At which pressure does the volume per atom of MoC (P6_3/mmc) come to 9.797 Å³, within 0.010 Å³? The search answers this with HISS calculations in the unnamed code. Calculations are available only at 0, 4, 8 and 12 GPa.

The starting point is 0 GPa. There the value is 10.080 Å³. A result that is too high calls for a change of setting. The change is chosen because pressure lowers the volume per atom. 4 GPa is taken next. It yields 9.983 Å³. The straight line through the last two points gives 11.7 GPa. The nearest possible setting is 12 GPa. There the value is 9.802 Å³. At 12 GPa the value of 9.802 Å³ lies close enough to 9.797 Å³. The search stops after three runs.